Finding a given minimum direct gap among crystals that contain tin

We look for a minimum direct gap of 1.470 eV, within 0.040 eV, among 13 crystals that contain tin. Each candidate gets its own PBEsol calculation in GPAW. All structures come from an earlier relaxation with PBE+D3(BJ). The mean atomic mass is known for every candidate. It is given below:

```
candidate   structure  mean atomic mass (u)
PtSnS4           P2/m                  73.7
Sn3Se5S          P3m1                  87.0
PtSnSe2S2        P2/m                  89.3
Sn4SeS7          P3m1                  64.9
Sn3SeS5          P3m1                  66.2
ZnCd2SnO4        Amm2                  59.1
ZnSn3O4          P4mm                  60.7
BaSnF4         P4/nmm                  55.3
ZnCdSn2O4        I4mm                  59.9
SnSeS            C2/m                  76.6
TiSn2Se2S4      P-3m1                  63.5
MgZnSn2O4        I4mm                  48.9
Hf2SnSe6        P-3m1                 105.5
```

For crystals that contain tin, mean atomic mass and minimum direct gap mostly move in opposite directions in earlier results. A higher mean atomic mass thus points to a smaller minimum direct gap. This rule is limited to crystals that contain tin.

We start with ZnCdSn2O4, which gives 0.794 eV.

Below target. We move to a lower mean atomic mass and calculate MgZnSn2O4, at 48.9 u. This gives 1.463 eV.

Its result meets the target of 1.470 eV. This crystal is the answer.